Which of 10 crystals that contain chlorine has a formation energy of -1.467 eV/atom, within 0.050 eV/atom? We calculate the formation energy one candidate at a time with MS2 in VASP 6.6.1.

We already have the mean atomic mass for all candidates, as listed below.

```
candidate           structure  mean atomic mass (u)
La2Br3Cl3                 P-6                 77.99
Rb2CdCl4               I4/mmm                 60.74
CsSnBrCl2              P4/mmm                 80.48
SrCl2                fluorite                 52.84
Rb2CdI2Cl2             I4/mmm                 86.86
Li6MgCl8                Fm-3m                 23.30
Ca6As3BrCl2              P31m                 51.34
CsCdCl3      cubic perovskite                 70.33
SrCl2                    Pnnm                 52.84
CsSnIBrCl                Pmmm                 98.77
```

For crystals that contain chlorine, earlier calculations suggest that the mean atomic mass and the formation energy tend to rise together: a higher mean atomic mass mostly means a higher formation energy. That guides which candidate to try.

1. Our first calculation is for CsCdCl3 and gives -1.573 eV/atom.
2. That is too low, so a crystal with a higher mean atomic mass is next: La2Br3Cl3, whose mean atomic mass is 77.99 u. It gives -2.392 eV/atom.
3. This time the rule of thumb did not hold: La2Br3Cl3 took us further from the target. So the mean atomic mass is not all that matters here. The search goes on. Since the value is too low, we choose CsSnIBrCl, with a higher mean atomic mass of 98.77 u. The calculation gives -1.291 eV/atom.
4. A linear estimate based on the last two results gives a mean atomic mass of roughly 95.45 u. Among those left, Rb2CdI2Cl2 is closest at 86.86 u. Its result is -1.505 eV/atom.

This is the crystal we were looking for, so the search stops here.